Aim of this series: pick out, from 15 crystals of four elements, a crystal with a band gap of 1.25 eV within 0.20 eV, calculating one candidate at a time with r2SCAN in the unnamed code.

Known beforehand, the mean atomic mass of each candidate is listed below.

| candidate | structure | mean atomic mass (u) |
|---|---|---|
| LaY2ScO6 | P3m1 | 46 |
| ZrHf2WN4 | P3m1 | 86 |
| Mg2Sb3AsO12 | Cmm2 | 38 |
| ZrTa2CrW2 | C2/m | 145 |
| CdPbSeS | Pmm2 | 108 |
| Mg2Zn3TeSe4 | R3m | 69 |
| TiAlWMo | F-43m | 89 |
| K2Ag2GeSe4 | Fddd | 76 |
| AlRuWC | P-6m2 | 81 |
| Y2Sc3AlN6 | C2/m | 35 |
| Zr2Hf2NbN5 | R3m | 70 |
| LaNbSi2O8 | I-4m2 | 35 |
| Na2AlGaS4 | I-4 | 34 |
| GeSb2Te2S2 | I-4m2 | 91 |
| LaBi2ClO4 | P4/mmm | 82 |

Guide for the choice: in earlier results for crystals of four elements, those with a higher mean atomic mass mostly had a smaller band gap.

The search began with Mg2Sb3AsO12. Result: 1.85 eV. The last result was above the target. Next was LaY2ScO6, chosen for its higher mean atomic mass of 46 u, and it gave 3.99 eV. The run on LaY2ScO6 did not follow the rule of thumb and took the result away from the target. Other factors besides the mean atomic mass were at work. The search went on. Result too high. Moved to a higher mean atomic mass with CdPbSeS (108 u): 1.15 eV. With 1.15 eV, CdPbSeS was close enough to 1.25 eV. The search ended after three runs.